Solution: choosing the biaxial strain in the (001) plane that gives AlBN2 (Cm) its wanted volume per atom

Question: which biaxial strain in the (001) plane gives AlBN2 (Cm) a volume per atom of 9.20 Å³, within 0.02 Å³? It is answered by runs with rev-vdW-DF2 in VASP. Only the following settings are available: -1, -0.5, 0, +0.5 and +1 %.

A first calculation at 0 % yields 9.06 Å³.

Next step: +0.5 %, chosen because the value is too low and stretching a crystal usually gives it more volume. This run gives 9.13 Å³.

By a linear estimate from the last two runs, the target lies near +1.00 %. The closest setting available, +1 %, gives 9.21 Å³.

This is within the tolerance, so the search ends here.

Below is a summary of all runs, kept in the order in which they were performed.

```
strain (%)  volume per atom (Å³)
0                           9.06
0.5                         9.13
1                           9.21
```